Our task is to locate the pressure that brings the volume per atom of AlIn2As2P (Cm) to 24.219 Å³, within 0.100 Å³, by means of MACE-MPA-0+D3(BJ) calculations in MACE. Runs may be carried out at 0, 2, 4 and 8 GPa, and at no other settings.

A first calculation at 0 GPa gives a value of 25.527 Å³. As the value found so far is too high and pressure lowers the volume per atom, the search continues with 4 GPa. The result at this setting is 24.264 Å³. The result therefore meets the target within the tolerance. In total, two runs were needed.